To find the share of Si replaced by Ge at which CdSiAsP (Cc) has a lattice parameter b of 8.2568 Å (within 0.0050 Å), I did a series of HSE06 runs with VASP. Bear in mind that the only settings available for runs are 0, 25, 50, 75 and 100 %.

Starting at 25 %, I obtained 8.2350 Å. That is below the target. To see which way the value moves, a second run was needed, and at 75 % it gave 8.2826 Å.

Fitting a straight line to the last two runs points to about 48 %. The run at 50 %, as close to that as the settings allow, gave 8.2590 Å. That falls within the tolerance, so no further runs were needed.